**A target ionisation energy among films with (100) faces**

Which of 10 films with (100) faces has an ionisation energy of 4.63 eV, within 0.07 eV? The ionisation energy is calculated with PBE in GPAW, one candidate at a time. The table lists the mean nearest-neighbour distance of each candidate, taken from earlier calculations.

```
candidate        crystal structure                    film  mean nearest-neighbour distance (Å)
SrTiO3(100)                 I4/mcm                   5.6 Å                                1.978
GaAlAs2(100)                 P-4m2                   6.1 Å                                2.478
AlGaInAs3(100)                Imm2                   6.2 Å                                2.526
TiO2(100)                     C2/m                  11.8 Å                                1.851
KClO3(100)                    Pnma                  20.7 Å                                1.788
GeSnO4(100)                  I-4m2                   5.9 Å                                1.905
AlGa4Sb5(100)                 Imm2                   6.6 Å                                2.683
Si3Se2O4(100)                    –  8 Å, Se at the surface                                1.769
AlGa2SbAs2(100)               Imm2                   6.3 Å                                2.529
Na6PbO5(100)                  I4mm                   7.8 Å                                2.205
```

For films with (100) faces, earlier results link a larger mean nearest-neighbour distance to a lower ionisation energy in most cases, which helps pick the next candidate.

1. For KClO3(100), the first candidate, the ionisation energy comes out as 6.51 eV.
2. That is too high, so the next candidate has a larger mean nearest-neighbour distance: GaAlAs2(100), at 2.478 Å. It gives 5.18 eV.
3. The last result is too high. A larger mean nearest-neighbour distance points to AlGa4Sb5(100) (2.683 Å), which gives 4.67 eV.

That matches 4.63 eV within the tolerance. The search stops after three runs.